### Looking through crystals of two elements for the right density

We have 11 crystals of two elements and want one whose density is 1.789 g/cm³, give or take 0.200 g/cm³. The density is calculated with PET-OMat-S in UPET, one candidate at a time. Each candidate's mean atomic mass is known in advance, and the list is below.

<table>
<tr><th>candidate</th><th>structure</th><th>mean atomic mass (u)</th></tr>
<tr><td>W3Mo2</td><td>Fmmm</td><td>148.68</td></tr>
<tr><td>Co3Sn2</td><td>R-3m</td><td>82.84</td></tr>
<tr><td>Fe3C</td><td>R-3c</td><td>44.89</td></tr>
<tr><td>Cd4Pd3</td><td>C2/m</td><td>109.84</td></tr>
<tr><td>TiO2</td><td>Fd-3m</td><td>26.62</td></tr>
<tr><td>MgPd</td><td>CsCl type</td><td>65.36</td></tr>
<tr><td>Pb2O3</td><td>P2_1/c</td><td>92.48</td></tr>
<tr><td>Ge3C</td><td>P3m1</td><td>57.48</td></tr>
<tr><td>NbO2</td><td>I4_1/a</td><td>41.63</td></tr>
<tr><td>CuPd3</td><td>Cmmm</td><td>95.70</td></tr>
<tr><td>Ni3Sb</td><td>Cu3Au type</td><td>74.46</td></tr>
</table>

In earlier results for crystals of two elements, those with a higher mean atomic mass have tended to show a higher density, and we use that to choose the next candidate. Our first calculation, for Ni3Sb, gives 9.596 g/cm³. The value is too high, so we went for TiO2, which has a lower mean atomic mass of 26.62 u. It gives 1.783 g/cm³. With that, we have found the crystal we wanted, and no further candidates need checking.